At what biaxial strain in the (001) plane does the band gap of LiInO2 (I4_1/amd) come to 3.743 eV, within 0.010 eV? This is settled by calculations with GPAW 26.7.0 using GLLB-SC. The crystal structures used here had previously been relaxed with PBE. It should be kept in mind that the available settings are limited to -1.2, 0, +1.2 and +2.4 %.

At -1.2 %, the initial calculation yields 3.481 eV. A value that is too low at the very end of the range leaves only the settings on one side to be tried, and the search accordingly moved to 0 %, where the result was 3.552 eV. The last two results, joined by a straight line, point to a setting of about +3.2 %. The nearest one, +2.4 %, gives 3.737 eV. This value is within the tolerance of the target, so no further runs were needed, and the search was complete after three runs.